The task: find the biaxial strain in the (001) plane at which TaO2F (P4_2/mmc) has a minimum direct gap of 2.32 eV, to within 0.02 eV. We compute with PBE in Quantum ESPRESSO. Only -3, -1.5, 0, +1.5 and +3 % are available as settings for the runs.

We start at 0 % and obtain 2.54 eV. The value is too high. A single run cannot show the direction, so a second run at -3 % follows and gives 2.67 eV. Since the step went the wrong way, we go to +3 % on the other side and get 2.33 eV. With this run the target 2.32 eV is met within the tolerance. The search is complete after three runs.

Below, the runs appear in the order in which we perform them.

```
strain (%),minimum direct gap (eV)
0,2.54
-3,2.67
3,2.33
```